Among 11 crystals of two elements, I looked for one with an effective hole mass of 1.17 mₑ, within 0.05 mₑ, calculating the effective hole mass with LAK in VASP for one candidate at a time. For the structures themselves, I relied on an earlier relaxation with PBEsol. As a starting point, here are the band gaps of the candidates from earlier calculations.

<table>
<tr><th>candidate</th><th>structure</th><th>band gap (eV)</th></tr>
<tr><td>TiO2</td><td>Pbca</td><td>2.9</td></tr>
<tr><td>SiGe</td><td>R-3m</td><td>1.0</td></tr>
<tr><td>SiGe3</td><td>P-4m2</td><td>0.9</td></tr>
<tr><td>Li2Se</td><td>antifluorite</td><td>3.8</td></tr>
<tr><td>WSe3</td><td>P4/ncc</td><td>0.7</td></tr>
<tr><td>Li2O</td><td>antifluorite</td><td>6.0</td></tr>
<tr><td>SiGe2</td><td>P3m1</td><td>0.9</td></tr>
<tr><td>Si5Sn</td><td>I-4m2</td><td>0.8</td></tr>
<tr><td>Si7Ge</td><td>R3m</td><td>1.1</td></tr>
<tr><td>Si3Ge2</td><td>C2/m</td><td>1.0</td></tr>
<tr><td>HfO2</td><td>Pca2_1</td><td>5.1</td></tr>
</table>

The search was guided by a trend seen in earlier results for crystals of two elements, namely that a larger band gap mostly comes with a larger effective hole mass.

I began with Si5Sn, whose effective hole mass came out as 0.21 mₑ.

Since this falls short of the target, I turned to a crystal with a larger band gap, namely Li2Se (3.8 eV), and obtained 0.67 mₑ.

That is too low, so I took a crystal with a larger band gap next: HfO2, with a band gap of 5.1 eV. It gave 1.97 mₑ.

I regret that the search ended without finding a crystal that meets the requirement. By the rule that guided it and by the results obtained, the band gap of the wanted crystal should fall between 3.8 eV and 5.1 eV. No untried candidate lies in that interval. Of all the crystals computed, Li2Se came closest, with 0.67 mₑ.